At which biaxial strain in the (010) plane does the density of MgW (Cmmm) reach 10.230 g/cm³, within 0.020 g/cm³? This was determined by PET-OMat-S calculations in UPET. Results can be obtained at -3, -2, -1 and 0 %, but not at intermediate or further settings.

A first calculation at −2 % gives a value of 10.370 g/cm³.

So far the value is too high. It is known that stretching a crystal usually lowers its density. The search therefore continues with 0 %, and the result is 10.100 g/cm³.

According to a straight line through the last two values, the target should be met at roughly −1.0 %. The run at −1 %, the nearest setting available, gives 10.231 g/cm³.

The tolerance is satisfied with this run, which concludes the search after three runs.